The task is to find the strain along [100] under uniaxial stress that brings the volume per atom of NbW2Si6 (C222) to 13.717 Å³, within 0.010 Å³. Each run uses PET-OMAD-S in UPET. Only the settings 0, +1, +2 and +3 % are available for this search.

The search begins at 0 %, which yields 13.639 Å³. The current value is too low. It is known that stretching a crystal usually gives it more volume. This points the search to +2 %, and the run there gives 13.807 Å³.

The last two runs, joined by a straight line, point to about +0.9 %. The search takes +1 %, the nearest available, and obtains 13.723 Å³. This lies within the tolerance, so the search stops here.